Among 16 crystals of three elements, I searched for one with a volume per atom within 0.9 Å³ of 11.4 Å³, calculating the candidates one at a time with PBE in the unnamed code. The mean atomic mass of each candidate is already known and is listed below.

```
candidate	structure	mean atomic mass (u)
Li3Hf3Pb	P6mm	109
NbRu2N3	P4/mmm	56
Mg3CdSe4	Pmn2_1	63
MgGe3N	P3m1	51
KHfO2	Cmcm	62
YAuTe	P4/mmm	138
BaBCl3	P-4m2	51
NaWSe3	Cmmm	89
TaTlO2	P6/mmm	104
TiAs3Te	Pmmm	80
TaSiO4	P-43m	46
GeSn3O4	Cm	62
MgGe2N3	P-3m1	35
Al2GaN3	P3m1	28
Cu3AuH3	Pm-3m	56
NbVS3	cubic perovskite	48
```

For crystals of three elements, earlier results indicate that a higher mean atomic mass mostly goes with a larger volume per atom, and I chose the candidates with this in mind. A first run for KHfO2 gives 29.0 Å³. The result lies above the target, so the next candidate was Al2GaN3, with a lower mean atomic mass of 28 u. Its result is 11.0 Å³. This crystal meets the target of 11.4 Å³, and I ended the search here.